Target: a mean nearest-neighbour distance of 2.460 Å for Si3Ge4Pb (Amm2), within 0.001 Å. Setting varied: shear strain between [001] and [010]. Method: PBE in VASP. For this question, the choice is limited to 0, +2.25, +4.5 and +6.75 %, since those are the only settings at which runs are possible.

A first calculation at 0 % returns 2.462 Å. Starting from an extreme setting, the first result was too high. Settings on that side are exhausted by definition, so we move inward to +4.5 %. The result there is 2.455 Å. The last two runs suggest, by a straight line, a setting of about +1.3 %. At +2.25 %, the closest available, the result is 2.460 Å. That result is close enough to the target, and the search ends.